## Share of V replaced by Nb required for a specified lattice parameter a in TaVN2 (P-6)

This memo records a search for the share of V replaced by Nb at which TaVN2 (P-6) has a lattice parameter a of 5.02 Å, within 0.01 Å, using MACE-MPA-0 in MACE. Calculations can be carried out for 0, 33.3, 66.7 and 100 % only, and at no other setting.

The search starts at 66.7 %, which gives 5.12 Å. Too high. To establish the direction, the next run is at 100 %, which gives 5.16 Å. Reversing direction, the run at 0 % gives 5.02 Å. This is within tolerance of the target, and the search ends.

Runs described above, in the order in which they were made:

| share replaced (%) | a (Å) |
|---|---|
| 66.7 | 5.12 |
| 100 | 5.16 |
| 0 | 5.02 |